### Identification of a crystal with a specified maximum zone-centre phonon frequency without LO shift among crystals that contain calcium

The objective was a maximum zone-centre phonon frequency without LO shift of 211 cm⁻¹, within 20 cm⁻¹, from one of 11 crystals that contain calcium. Candidates were calculated one after another in UPET 0.3.1 with PET-OMat-S.

The mean atomic mass of each candidate was already known and is listed below.

| candidate | structure | mean atomic mass (u) |
|---|---|---|
| Ca3TeC | Pm-3m | 52 |
| Ca2NbAlS6 | R3 | 39 |
| CaHfN2 | P4/nmm | 62 |
| Ca2CoO3 | Immm | 31 |
| CaCdPt2 | Heusler | 136 |
| CaCo2O6 | P-31m | 28 |
| BaCa2S3 | P-3m1 | 52 |
| SrCaH4 | Pmn2_1 | 22 |
| Ca2LaTaN4 | I-4m2 | 57 |
| Ca2ScMnBi4 | P-4m2 | 127 |
| CaTi2PbO6 | Pmm2 | 44 |

For crystals that contain calcium, earlier results indicated that the maximum zone-centre phonon frequency without LO shift was mostly lower where the mean atomic mass was higher. The search made use of this. The search started with Ca2NbAlS6, which gave 364 cm⁻¹. Too high. The next candidate, CaHfN2, had a higher mean atomic mass (62 u) and gave 731 cm⁻¹. Against expectation from the mean atomic mass, the result for CaHfN2 moved away from the target. The search was continued. To bring the value down, a higher mean atomic mass was needed. CaCdPt2, at 136 u, was calculated and returned 222 cm⁻¹. The result met the target of 211 cm⁻¹ within the tolerance, so this was the crystal being sought.